At which strain along [1-100] under uniaxial stress does the density of Bi (R-3m) come to 9.619 g/cm³, within 0.005 g/cm³? The question was answered with HSE12s calculations carried out in the unnamed code. Runs are available at -1.5, 0, +1.5 and +3 % and at no other settings, which means the setting in question can only be one of these.

The first run, at 0 %, gives 9.649 g/cm³. It is known that stretching a crystal usually lowers its density. With the current value too high, this pointed the search toward +1.5 %, and the run there gave 9.618 g/cm³. This lies within the tolerance, so the search ends here after two runs.